Among 12 crystals of space group P4/mmm, which one has a minimum direct gap of 1.6 eV to within 0.1 eV? We calculate the minimum direct gap with LDA in Quantum ESPRESSO 7.5, taking one candidate at a time.

The following table gives the formation energy for each candidate. All values come from earlier calculations.

```
candidate  formation energy (eV/atom)
LiGaO2                        -2.1612
KLaHf2O6                      -3.6628
Mg3ZnS4                       -1.3482
ScInN2                        -1.1079
Li5GaTeN2                     -0.6257
ZrPbSeO2                      -2.0367
Li5InTeN2                     -0.5465
SrZrSeO2                      -2.7764
Ca2ZrHfO6                     -3.5464
SrCaSn2O6                     -2.4892
KLaTi2O6                      -3.4680
SrCaTi2O6                     -3.5334
```

The search is guided by a trend seen in earlier results for crystals of space group P4/mmm, namely that those with a higher formation energy mostly have a smaller minimum direct gap. For SrCaTi2O6, the first candidate, the calculation yields 2.0 eV. To bring the value down, the next candidate is SrZrSeO2, with a higher formation energy, namely -2.7764 eV/atom. Its result is 2.2 eV. Contrary to the rule of thumb, SrZrSeO2 takes us further from the target. The formation energy evidently does not decide the matter alone, and we continue. To bring the value down, the next candidate is LiGaO2, with a higher formation energy, namely -2.1612 eV/atom. Its result is 1.6 eV. This is close enough to the target of 1.6 eV, so this is the crystal we set out to find.